The task is to find the share of P replaced by Sb at which AlP (zinc blende) has a volume per atom of 29.2 Å³, to within 0.4 Å³, using calculations with MACE-MPA-0+D3(BJ) in MACE 0.3.16. The calculations in this exercise can only be run at the following settings: 0, 33.3, 50, 83.3 and 100 %.

A first run at 0 % gives a value of 20.1 Å³.

Run one took an extreme setting and fell short. Settings on one side are all that is left. Trying 33.3 % gives 22.6 Å³.

Since the last step helped but fell short, we take a further step to 50 %. The result is 23.9 Å³.

The result improved but did not reach the target, so we continue to 100 %, where the calculation gives 28.9 Å³.

That is close enough to the target of 29.2 Å³, and the search stops after four runs.